r2SCAN calculations in the unnamed code, done one candidate at a time, are used to find which of 15 crystals that contain aluminium has a refractive index within 0.050 of 1.636.

Earlier calculations provide the band gap of all candidates, listed here.

| candidate | structure | band gap (eV) |
|---|---|---|
| ScAl3N4 | Pm-3m | 2.6 |
| AlHO2 | Pmn2_1 | 6.9 |
| SrAlGaGe2O8 | P3 | 4.1 |
| Al4AsP3 | Cm | 1.8 |
| Al2InAsP2 | Imm2 | 1.7 |
| Al2Ga4PN5 | C2 | 1.4 |
| AlSe | Pnnm | 1.9 |
| Al2Ag2SeS3 | C2 | 2.3 |
| AlAgSiTe4 | I-4 | 1.5 |
| Al3GaIn2N6 | P31m | 2.0 |
| Ca2AlAgS4 | I-42m | 2.4 |
| AlGa5N6 | P3m1 | 2.6 |
| YSc2AlN4 | R3m | 0.6 |
| Al4GaAsP4 | R3m | 1.7 |
| Na2AlGaS4 | I-4 | 3.8 |

The choice is guided by earlier results for crystals that contain aluminium, in which a larger band gap mostly goes with a lower refractive index.

Starting with Na2AlGaS4, we obtain 2.005.

Because the last result is too high, the next choice is SrAlGaGe2O8, a crystal with a larger band gap (4.1 eV). It gives 1.653.

That is within the tolerance, so the search ends with this crystal.